Search over pressure for ZrAl3 (I4/mmm). Target melting point: 2139.4 K ± 20.0 K. Method r2SCAN, program VASP. A machine-learned potential gave a first melting point, which was then corrected to r2SCAN. The grid of settings is fixed at 0, 2.5, 5 and 7.5 GPa, so every run has to use one of these.

The first calculation, at 0 GPa, returns 1899.5 K.

Starting at an end of the range gave a value that was too low. That leaves settings on one side only. The next run uses 2.5 GPa and gives 2015.2 K.

Straight-line estimate: 5.2 GPa. Next run at 5 GPa, the nearest available, returns 2152.7 K.

This is within tolerance of the target, so the search ends.